**Finding the pressure that gives AlInO3 (cubic perovskite) its wanted mean nearest-neighbour distance**

For AlInO3 (cubic perovskite), we search for the pressure that brings the mean nearest-neighbour distance to 2.004 Å, within 0.001 Å. Each run uses revPBE in SIESTA. Only the settings 0, 2, 4, 6 and 8 GPa are available for a run, and the search stays within them.

The search begins at 0 GPa, which gives 2.026 Å. The current result is too high. Since pressure usually brings the atoms closer together, the next run moves to 4 GPa, which gives 2.011 Å. A linear estimate from the last two runs puts the target near 5.9 GPa. We run the nearest available setting, 6 GPa, and obtain 2.004 Å. That is close enough to the target of 2.004 Å, and the search ends here.